The question is which of 13 crystals that contain arsenic reaches a transverse speed of sound of 3.56 km/s, within 0.06 km/s. I compute the candidates one by one with PET-OMAD-S in UPET 0.3.1. Each candidate's mean atomic mass is known beforehand and appears below.

| candidate | mean atomic mass (u) |
|---|---|
| Al3AsPN (Imm2) | 33.47 |
| Al7InSb3As2P3 (Pm) | 56.98 |
| Al3AsP2 (P-3m1) | 36.30 |
| Al2GaSbAs2 (I-4m2) | 65.88 |
| Ga3In2AuAs6 (P3m1) | 90.44 |
| Ga2In3As4P (Imm2) | 81.46 |
| CaZnAsF (P4/nmm) | 49.84 |
| Ga3InAs2P2 (Pm) | 66.97 |
| In7BAs8 (Pmm2) | 88.37 |
| AlIn2As3 (P-3m1) | 80.23 |
| BaLiAs (P-6m2) | 73.06 |
| Al2AsP (P2_13) | 39.96 |
| Ba2Mg4BiAs3 (Cm) | 80.56 |

My choice was guided by earlier results for crystals that contain arsenic. In these, a higher mean atomic mass mostly comes with a lower transverse speed of sound.

In7BAs8 comes first, and its transverse speed of sound is 2.11 km/s. Too low, so next comes Al2AsP with a lower mean atomic mass of 39.96 u, giving 3.48 km/s. A linear estimate gives a mean atomic mass of about 37.13 u. The nearest remaining candidate is Al3AsP2 with 36.30 u, and its result is 3.56 km/s. This crystal meets the target of 3.56 km/s, which ends the search.